# Selecting from crystals that contain magnesium by volume per atom

Target volume per atom 29.73 Å³, tolerance 0.60 Å³, among 13 crystals that contain magnesium. Calculations one candidate at a time, SevenNet-l3i5 in SevenNet 0.13.0.

Known in advance for all candidates: the mean atomic mass.

| candidate | mean atomic mass (u) |
|---|---|
| Mg6BiSbAs2 (Fmm2) | 62.6 |
| NaMgF3 (Cmcm) | 20.9 |
| Sr2MgB2O6 (C2/m) | 28.8 |
| MgZnPd (Imma) | 65.4 |
| Lu2MgS4 (spinel) | 71.8 |
| MgCdGeSnO6 (R3) | 42.4 |
| MgZn4O5 (R-3m) | 36.6 |
| Mg5Zn2Se7 (Immm) | 57.5 |
| MgSiAs2 (Pna2_1) | 50.6 |
| Mg2Hg3Se5 (Imm2) | 104.5 |
| MgZn2Se3 (I-4m2) | 65.3 |
| MgZn3Se4 (Pm-3m) | 67.0 |
| MgGeN2 (Pna2_1) | 31.2 |

The choice of candidate relies on earlier results for crystals that contain magnesium, in which a higher mean atomic mass mostly came with a larger volume per atom.

The first candidate, MgZn2Se3, gives 24.76 Å³. A higher mean atomic mass should raise the result. Candidate Lu2MgS4 (71.8 u) gives 23.78 Å³. Contrary to the expected trend, Lu2MgS4 ends up further from the target. The mean atomic mass does not account for everything. Being below the target, this result points to a crystal with a higher mean atomic mass. Mg2Hg3Se5, whose mean atomic mass is 104.5 u, gives 29.43 Å³. The target was 29.73 Å³, and this crystal meets it. Search stopped after three runs.